Finding the right minimum direct gap among crystals that contain potassium

This section looks for a crystal among 9 crystals that contain potassium whose minimum direct gap is 9.93 eV, give or take 0.10 eV. Candidates are calculated one by one with HSE06@PBE in GPAW 26.7.0. We used crystal structures relaxed earlier with r2SCAN. The mean atomic mass is already known for each candidate and is listed below.

```
candidate,structure,mean atomic mass (u)
K2SnAs2,Ibam,69.3
K2AgSbBr6,Fm-3m,78.7
K2AgSbI6,Fm-3m,106.9
K3SiBr7,P4/mbm,64.1
K2SiF6,Fm-3m,24.5
K4HgP2,R-3m,59.8
KZr2AlO6,Amm2,34.5
K2AgSbCl6,Fm-3m,52.1
K3SbSe4,R3c,69.4
```

Earlier work on crystals that contain potassium suggests a helpful rule for them: where the mean atomic mass is higher, the minimum direct gap is mostly smaller. This guides the choice.

1. The first candidate is K2AgSbCl6, with a minimum direct gap of 3.34 eV.
2. The value falls short, so we move to K2SiF6, with a lower mean atomic mass of 24.5 u, and obtain 9.90 eV.

That settles it: this is the crystal the search set out to find.